### Search over biaxial strain in the (0001) plane for the wanted strain normal to the plane of ZnSiN2 (R3m)

This part of the work searches over biaxial strain in the (0001) plane for ZnSiN2 (R3m) until its strain normal to the plane matches −0.73 % to within 0.07 %, using PBE+D3(BJ) calculations in Quantum ESPRESSO. Runs are only possible at -1.5, -0.75, +0.75 and +1.5 %.

Starting from −0.75 %, we get 0.37 %. Our current value is too high, and a crystal that is stretched in a plane usually gets thinner across it. That tells us which side to search, so the next setting was +1.5 %, giving −0.74 %. With −0.74 % at +1.5 %, the target of −0.73 % is met, and we stop there after two runs. An interpolation between the runs puts the setting for exactly −0.73 % at about +1.480 %.